This memo records a search for the strain along [111] under uniaxial stress at which MgSe (rock salt) has a mean nearest-neighbour distance of 2.725 Å, within 0.001 Å, using r2SCAN in VASP 6.6.1. Runs are available only at the following settings: -3, -2, -1 and 0 %.

Starting at 0 %, the calculation gives 2.732 Å. The current value is too high. Since stretching a crystal usually moves its atoms apart, the next run uses -1 %. It gives 2.727 Å. Correct direction, insufficient step. Next: -2 %. Result: 2.722 Å. The results for the adjacent settings -2 % and -1 % enclose 2.725 Å, yet each lies outside the tolerance. The closest result belongs to -1 % and amounts to 2.727 Å. Joining the two results by a straight line gives an estimate of about -1.4 % for the target.